The task is to find the share of Ge replaced by Ga at which the distance to the site's neighbours of GeSeS (Cc) reaches 2.4004 Å, within 0.0040 Å, using PBE calculations in GPAW 26.7.0. Only the settings 0, 8.33, 12.5 and 25 % were available for the runs.

A first run is made at 0 % and gives 2.3292 Å. A value below the target came from the very first run, which used an extreme setting. Only the settings on the opposite side are left, and 8.33 % is tried next, giving 2.3841 Å.

Linear estimation from the last two runs gives about 10.8 %. At 12.5 %, the closest setting available, the result is 2.3863 Å. That step was in the right direction yet too small. Going further, to 25 %, gives 2.4001 Å. With this value inside the tolerance, the search stops after four runs.